## LiZnAs (half-Heusler): finding the pressure that gives a chosen lattice parameter a

The target is a lattice parameter a of 5.75 Å for LiZnAs (half-Heusler), to within 0.02 Å. Runs with PET-MAD-S 1.6+D3(BJ) in UPET 0.3.1 at different values of the pressure are used to locate it. Only the settings 0, 4, 8, 12 and 16 GPa were available for the runs.

A first calculation at 16 GPa gives a value of 5.51 Å. Because pressure usually shortens the lattice parameters, a result that is too low tells us which side of the range to try next. We therefore choose 12 GPa and obtain 5.57 Å. Based on a linear estimate through the last two runs, the target should lie at about 0.0 GPa. At 0 GPa, the nearest available setting, the result is 5.85 Å. From a straight line through the latest two values, the target falls at roughly 4.3 GPa. Running the nearest setting, 4 GPa, gives 5.74 Å. The result is close enough to the target of 5.75 Å, and the search stops after four runs.

The table below lists all runs described above, in the order in which they were made.

```
pressure (GPa),a (Å)
16,5.51
12,5.57
0,5.85
4,5.74
```